# Screening elemental crystals by Young's modulus

Among 8 elemental crystals, you look for a Young's modulus of 525 GPa, with a tolerance of 20 GPa. The calculations run one by one in GPAW with LDA. The table below lists the mean nearest-neighbour distance of each candidate, taken from earlier calculations.

| candidate | mean nearest-neighbour distance (Å) |
|---|---|
| Fe (hcp) | 2.362 |
| Al (hcp) | 2.819 |
| Zr (P6/mmm) | 2.916 |
| Pb (fcc) | 3.442 |
| Li (bcc) | 2.920 |
| Cu (fcc) | 2.494 |
| Rh (fcc) | 2.659 |
| Sc (fcc) | 3.161 |

Among elemental crystals, those with a larger mean nearest-neighbour distance mostly have a lower Young's modulus in earlier results, and this guides our choice.

You start with Pb, which gives 36 GPa.

Since the value falls short of the target, Rh comes next, with a smaller mean nearest-neighbour distance of 2.659 Å. It gives 458 GPa.

Joining the last two results by a straight line, you expect the target at a mean nearest-neighbour distance of about 2.535 Å. You pick Cu, at 2.494 Å, and get 171 GPa.

The rule of thumb fails for Cu, whose result lies further from the target. Other factors besides the mean nearest-neighbour distance matter, and the search continues. To raise the value, you take Fe, with a smaller mean nearest-neighbour distance (2.362 Å), and obtain 539 GPa.

The value is close enough to 525 GPa, so this crystal is the answer.